## Locating the biaxial strain in the (010) plane that yields a desired density for ZrHf2Si3N8 (P1)

This section locates the biaxial strain in the (010) plane at which the calculated density of ZrHf2Si3N8 (P1) equals 6.63 g/cm³, within 0.02 g/cm³. All runs use PBEsol in VASP. Calculations are available only at -2, -1, 0, +1 and +2 %.

Starting from +1 %, the calculation gives 6.55 g/cm³. The value obtained so far is too low. It is known that stretching a crystal usually lowers its density, so the search moves to 0 % and obtains 6.63 g/cm³. This value falls inside the tolerance, which concludes the search.